Identifying a crystal with a prescribed density among crystals of space group I-42m that contain oxygen

This section searches 11 crystals of space group I-42m that contain oxygen for one whose density equals 4.9 g/cm³, allowing a deviation of 0.1 g/cm³. Each candidate is calculated separately in SevenNet 0.13.0 with SevenNet-l3i5.

For all candidates, the mean atomic mass is known in advance and is given below.

| candidate | mean atomic mass (u) |
|---|---|
| NaLaSn2O6 | 49.5 |
| Cu2SiO4 | 31.3 |
| HfSn3O8 | 55.2 |
| HfTi3O8 | 37.5 |
| SrHf2PbO6 | 74.8 |
| InAg2AsO4 | 58.7 |
| SrTi2PbO6 | 48.7 |
| YTiAl2O6 | 28.7 |
| SrZr2PbO6 | 57.3 |
| NaLaHf2O6 | 61.5 |
| YScAl2O6 | 28.4 |

The choice of candidates draws on earlier results for crystals of space group I-42m that contain oxygen, which indicate that a higher mean atomic mass mostly goes together with a higher density.

1. The first candidate is NaLaHf2O6, with a density of 7.6 g/cm³.
2. To lower the result, a candidate with a lower mean atomic mass is selected, namely YTiAl2O6 (28.7 u). It yields 4.9 g/cm³.

The deviation from the target lies within the tolerance. This crystal is accordingly the one sought, found after two runs.